Adjusting the volume per atom of CdSn5O6 (Pmm2) by biaxial strain in the (001) plane

At which biaxial strain in the (001) plane does CdSn5O6 (Pmm2) have a volume per atom of 16.371 Å³, within 0.060 Å³? Calculations with PBE+D3(BJ) in VASP 6.6.1 provide the answer. It is worth keeping in mind that the runs are limited to a fixed set of settings, namely -4.5, -3, -1.5 and 0 %.

Our first run is at 0 %. It gives 17.124 Å³. As stretching a crystal usually gives it more volume, and the present value is too high, the search moves towards −3 %. With this setting we obtain 16.335 Å³. The result therefore meets the target of 16.371 Å³ within the tolerance, and we end the search. If we interpolate between the runs, the value 16.371 Å³ itself is reached at roughly −2.86 %.